Which of 12 crystals of two elements has a transverse speed of sound of 1.180 km/s, to within 0.070 km/s, is determined by calculating one candidate after another with PBEsol in VASP 6.6.1.

For each candidate, the mean nearest-neighbour distance has been obtained in earlier calculations. These values are collected in the table below.

| candidate | structure | mean nearest-neighbour distance (Å) |
|---|---|---|
| ZnIr | CsCl type | 2.594 |
| Tl2Te5 | I4/m | 2.922 |
| MgCl2 | Pnnm | 2.476 |
| CaTl3 | Cu3Au type | 3.370 |
| Li3In | Fm-3m | 2.845 |
| Ru3W | Cu3Au type | 2.700 |
| InPd3 | Cu3Au type | 2.808 |
| CuPt | R-3m | 2.636 |
| TlCl | CsCl type | 3.262 |
| TaFe3 | Fm-3m | 2.519 |
| CuIr | WC type | 2.630 |
| ZrCr2 | cubic Laves | 2.635 |

In earlier results for crystals of two elements, the mean nearest-neighbour distance and the transverse speed of sound mostly change in opposite directions. This relation, limited to crystals of two elements, served as a guide in the search. The first candidate is TlCl, for which a transverse speed of sound of 1.262 km/s is obtained. Since the value is too high, the search moves to a larger mean nearest-neighbour distance. For CaTl3, with 3.370 Å, 1.249 km/s is obtained. This crystal is thus the one sought, and no further candidates were calculated. In total, two runs were made.